Runs with rev-vdW-DF2 in VASP 6.6.1 are used to locate the biaxial strain in the (001) plane at which the band gap of AlBN2 (Pm) equals 1.796 eV, within 0.020 eV. Settings that can be run are limited to -1.2, 0, +1.2 and +2.4 %.

Run 1, at +1.2 %, gives 1.687 eV. With the value too low and only one run so far, the next run is at 0 %. It gives 1.576 eV. A straight line through the last two runs reaches the target at about +2.4 %. Nearest available setting +2.4 %: 1.796 eV. That meets the target 1.796 eV within tolerance. Search stopped after three runs.